## Search over the strain along [111] under uniaxial stress for a desired transverse strain of KH (rock salt)

The target is a transverse strain of -0.195 % for KH (rock salt), to within 0.040 %. Runs with optB88-vdW in CP2K 2026.2 at different values of the strain along [111] under uniaxial stress are used to locate it. Only the settings -2, -1, +1 and +2 % were available for the runs.

The initial setting is -2 %, and it gives 0.456 %.
Because a crystal that is stretched in one direction usually shrinks across it, a result that is too high tells us which side of the range to try next. We therefore choose +1 % and obtain -0.210 %.
This is within the tolerance, and the search ends with two runs in total.